We look among 16 crystals that contain germanium for one with a band gap of 6.849 eV, within 0.200 eV. The candidates are calculated one after the other with PBE0, using VASP. The geometries were not relaxed with the method used here but beforehand with r2SCAN. As a guide, the table below shows the mean atomic mass of each candidate, known beforehand.

```
candidate,mean atomic mass (u)
HfPdGe (half-Heusler),119.18
Si6GeSn5 (P31m),69.56
Si2GeSnO8 (P3m1),31.29
CdCu2GeS4 (Pmn2_1),55.05
GeSnSeS3 (Ima2),61.08
TiSi2GeO8 (P-1),25.39
Si2GeSnO8 (P-1),31.29
ScInSiGeO7 (P1),33.86
Hf2SiGeO8 (Cmmm),48.81
GeSnO4 (P312),42.56
HfSi2GeO8 (P-1),36.27
Si3GeO8 (C2/m),23.74
MgAg2GeSe4 (I-4),78.57
WGeO5 (Pm),48.07
SiGeO4 (P321),27.45
SiGeSn2O8 (Cmmm),38.84
```

Within crystals that contain germanium, earlier calculations suggest that a higher mean atomic mass usually comes with a smaller band gap. That tendency guides which candidate is tried next.

The search begins with TiSi2GeO8, for which the calculation gives 4.266 eV. As the result lies below the target, the next choice is Si3GeO8, with a lower mean atomic mass of 23.74 u. It gives 6.920 eV. This is the crystal that was sought, so the search stops after two runs.